Selection of a crystal from crystals that contain strontium by its bulk modulus

This section identifies a crystal among 10 crystals that contain strontium whose bulk modulus equals 41.3 GPa within 3.0 GPa. Each candidate is calculated in turn with PET-OMAD-S in UPET.

Earlier calculations provide the volume per atom of each candidate, listed in the following table.

<table>
<tr><th>candidate</th><th>structure</th><th>volume per atom (Å³)</th></tr>
<tr><td>SrH2</td><td>fluorite</td><td>16.14</td></tr>
<tr><td>SrCaBrN</td><td>P2/m</td><td>21.96</td></tr>
<tr><td>SrSi2Sn2</td><td>P-3m1</td><td>25.59</td></tr>
<tr><td>SrLa</td><td>P4/mmm</td><td>41.32</td></tr>
<tr><td>SrTiGa2Pt2</td><td>Imm2</td><td>19.03</td></tr>
<tr><td>SrCu2O2</td><td>I4_1/amd</td><td>14.25</td></tr>
<tr><td>SrCa</td><td>P4/mmm</td><td>45.91</td></tr>
<tr><td>SrOs4Sb12</td><td>Im-3</td><td>23.88</td></tr>
<tr><td>Sr3Ga3Si2GeH3</td><td>R3</td><td>18.21</td></tr>
<tr><td>Sr2AgCBr</td><td>P4/mmm</td><td>24.33</td></tr>
</table>

The choice of candidates follows a trend seen in earlier results for crystals that contain strontium. In these, a larger volume per atom usually comes with a lower bulk modulus.

We start with SrCa and obtain a bulk modulus of 14.4 GPa. The value falls short of the target. We therefore choose SrLa, whose volume per atom is smaller at 41.32 Å³, and obtain 18.2 GPa. The result lies below the target, which points to SrSi2Sn2 with its smaller volume per atom of 25.59 Å³. It yields 45.2 GPa. The search ends here without a match. Taken together with the rule that guides the search, the results so far place the wanted crystal at a volume per atom between 25.59 Å³ and 41.32 Å³, yet none of the untried candidates lies in that range. The closest result is that of SrSi2Sn2, with 45.2 GPa.